Mean nearest-neighbour distance across a set of crystals of space group I2_12_12_1

Which of 10 crystals of space group I2_12_12_1 has a mean nearest-neighbour distance of 2.393 Å, within 0.010 Å? The mean nearest-neighbour distance is calculated with Stillinger-Weber in LAMMPS, one candidate at a time. The known mean atomic mass of the candidates is as follows.

| candidate | mean atomic mass (u) |
|---|---|
| Zn2HgSe3 | 94.7 |
| ZnCd2Se3 | 87.9 |
| ZnHg2Te3 | 141.6 |
| Zn2HgTe3 | 119.0 |
| Zn2CdSe3 | 80.0 |
| Zn2HgS3 | 71.3 |
| ZnCdSeS | 72.2 |
| ZnCdTeSe | 96.1 |
| Zn2SeS | 60.4 |
| Cd2SeS | 84.0 |

For crystals of space group I2_12_12_1, earlier results indicate that the mean nearest-neighbour distance is mostly larger where the mean atomic mass is higher. The choice of candidates follows this. The search begins with ZnHg2Te3. Its mean nearest-neighbour distance is 2.799 Å. Above the target, the search moves to a lower mean atomic mass and takes Zn2HgS3 (71.3 u). This gives 2.465 Å. This is too high, so a crystal with a lower mean atomic mass is next: Zn2SeS, with a mean atomic mass of 60.4 u. It gives 2.387 Å. This crystal satisfies the tolerance and is the one looked for, and the search concludes after three runs.